Searching crystals that contain iridium for a target density of states near the Fermi level

There are 10 crystals that contain iridium to choose from. We want a density of states near the Fermi level of 0.898 states/eV per atom, with a tolerance of 0.030 states/eV per atom. VASP 6.6.1 computes one candidate at a time with PBE.

The mean nearest-neighbour distances below are taken from earlier calculations, one per candidate.

| candidate | structure | mean nearest-neighbour distance (Å) |
|---|---|---|
| FeNiIr2 | P-6m2 | 2.5842 |
| Co2IrSi6 | Immm | 2.3397 |
| Ti2PtIrSi4 | Pm | 2.4104 |
| CoIrRu | Imm2 | 2.6063 |
| Al3IrW | I4mm | 2.6394 |
| Mn2FeIr | Heusler | 2.5445 |
| Co2RhIr | R-3m | 2.6040 |
| Cu6RhIr | P-6m2 | 2.6029 |
| PdPt2IrSi4 | Pm | 2.4263 |
| AlNiCuIr | R3m | 2.4747 |

Among crystals that contain iridium, a larger mean nearest-neighbour distance mostly goes with a higher density of states near the Fermi level. Earlier results show this. We use it to pick the next candidate.

AlNiCuIr is calculated first. Its density of states near the Fermi level is 0.764 states/eV per atom.

The value falls short of the target. We pick a larger mean nearest-neighbour distance. Mn2FeIr has 2.5445 Å and yields 0.901 states/eV per atom.

This matches the target of 0.898 states/eV per atom. The crystal sought is found after two runs.